My goal was to find, among 15 crystals that contain zinc, one whose effective hole mass comes to 0.80 mₑ within 0.08 mₑ. I ran r2SCAN+rVV10 calculations in the unnamed plane-wave code for one candidate at a time. Earlier calculations give the minimum direct gap for each candidate, as follows:

| candidate | structure | minimum direct gap (eV) |
|---|---|---|
| ZnPb2H6 | P2_1/c | 1.8 |
| Zn2GeSnO6 | R3 | 2.7 |
| MgZnGe2O6 | R3 | 4.0 |
| Zn2HgSe3 | P1 | 0.9 |
| TiZn2PbO6 | R3 | 2.2 |
| Zn2HgS3 | P1 | 1.4 |
| Zn2TeSe | P3m1 | 1.0 |
| ZnInAsTe | R3m | 0.7 |
| CaZnO2 | P-4m2 | 2.4 |
| MgZn4O5 | I-4m2 | 1.5 |
| Zn2Cd2SeS3 | P3m1 | 1.3 |
| ZnS | Cmcm | 2.7 |
| ZnSiN2 | R3m | 1.2 |
| ZnCd2S3 | Imm2 | 1.7 |
| MgZnSn2O6 | R3 | 2.8 |

From what we already know about crystals that contain zinc, a larger effective hole mass usually comes with a larger minimum direct gap. That guided the next pick.

The first crystal I calculated was Zn2TeSe, which gave 0.28 mₑ. Too low. Next I took MgZn4O5, whose minimum direct gap is larger (1.5 eV), and got 0.77 mₑ. That makes this the crystal I was after, matching 0.80 mₑ closely enough.